The task is to find, among 12 crystals that contain zinc, one with a density of 3.8 g/cm³ ± 0.1 g/cm³. The candidates are calculated one after another with r2SCAN in VASP.

The mean atomic mass of each candidate is known beforehand. The values are:

```
candidate	structure	mean atomic mass (u)
ZnSn2S3	P-3m1	66.50
Zr2Zn4SiGeN8	P1	41.05
Sr2ZnMoO6	I4/m	43.26
K6ZnCdH10	I-42m	23.47
CdZnS2	R3m	60.48
ZnSe	rock salt	72.18
Zn12Te10SeS	P1	90.48
ZnIn2Se4	spinel	87.27
CsLiZnF4	P4/mmm	40.17
Mg3ZnO4	R-3m	25.29
NaZnF3	cubic perovskite	29.07
CdZnS2	P4/mmm	60.48
```

For crystals that contain zinc, earlier results indicate that a higher mean atomic mass mostly goes with a higher density. The search uses this relation. First, ZnSn2S3 is calculated, with a density of 5.1 g/cm³. Since the value exceeds the target, we turn to a crystal with a lower mean atomic mass, CsLiZnF4 (40.17 u). Its result is 4.1 g/cm³. A linear estimate places the target near a mean atomic mass of 32.27 u. The next candidate is NaZnF3 (29.07 u), the closest of those remaining, with a result of 3.8 g/cm³. The search ends here after three runs: this crystal meets the target.